Task: find which of 13 crystals of four elements had a formation energy of -1.474 eV/atom, within 0.100 eV/atom. The formation energy was calculated with PBE in VASP, one candidate at a time. For each candidate the mean nearest-neighbour distance had been calculated before. The table gives these values.

```
candidate           mean nearest-neighbour distance (Å)
YBe2N2Cl (P-6m2)                                  2.012
Ge2Sn4Te5Se (P3m1)                                2.982
KScTi2O6 (P4/mmm)                                 2.075
ZnCd2TeS2 (Imm2)                                  2.543
Ti2VWO8 (Pmmm)                                    1.969
BeIn2P2S (P-6m2)                                  2.356
NaSnIBr2 (P4/mmm)                                 3.186
SrLaScO4 (I4mm)                                   2.162
TaNbAg2S6 (Pmc2_1)                                2.390
MnCu2GeS4 (Pmn2_1)                                2.297
CrMo2TeO12 (I4mm)                                 1.776
ScZn2AuPd4 (R-3m)                                 2.703
TiV2CrO8 (C2/m)                                   1.774
```

The next candidate was chosen using earlier results for crystals of four elements, in which a larger mean nearest-neighbour distance mostly came with a higher formation energy. First candidate: MnCu2GeS4. Its formation energy came out as -0.406 eV/atom. Above target, so the search went to CrMo2TeO12, whose mean nearest-neighbour distance of 1.776 Å is smaller. Result: -1.449 eV/atom. The value fell within the tolerance, so the search ended with this crystal.